The question is at which pressure the lattice parameter a of Cu2Se (Pn-3m) reaches 5.132 Å, to within 0.006 Å. Calculations with the unnamed code at the r2SCAN level are used to answer it. Calculations are, however, available only at 0, 1.5, 3 and 4.5 GPa, so the answer must be drawn from these settings alone.

A first calculation at 0 GPa produces 5.177 Å. 1.5 GPa is the setting taken next. The reasoning is straightforward: the value is at present too high, and pressure usually shortens the lattice parameters. At 1.5 GPa the calculation gives 5.135 Å. The target of 5.132 Å is thereby met to within the tolerance, and the search stops here.